## Search over uniaxial strain along z for a prescribed shortest interatomic distance in W (bcc)

Calculations with r2SCAN in the unnamed plane-wave code were used to find the uniaxial strain along z that brings the shortest interatomic distance of W (bcc) to 2.759 Å within 0.002 Å. The computed settings are restricted to 0, +0.5, +1, +2, +2.5 and +3 %.

Starting at +1 %, the calculation gives 2.753 Å.

The value obtained so far is too low, and stretching a crystal usually moves its atoms apart. The search therefore moved to +3 %, where the result is 2.772 Å.

From a straight line through the previous two runs, the target is expected at about +1.63 %. The next run was therefore made at +2 % and gives 2.763 Å.

The search ends without a setting within the tolerance. The target of 2.759 Å falls between the results at +1 % and +2 %, which are neighbours. Of these, +2 % comes closest with 2.763 Å. A linear estimate puts the target at about +1.60 %.

The runs are collected below in the order in which they were made.

\begin{tabular}{lr}
\hline
strain (\%) & shortest distance (Å) \\
\hline
1 & 2.753 \\
3 & 2.772 \\
2 & 2.763 \\
\hline
\end{tabular}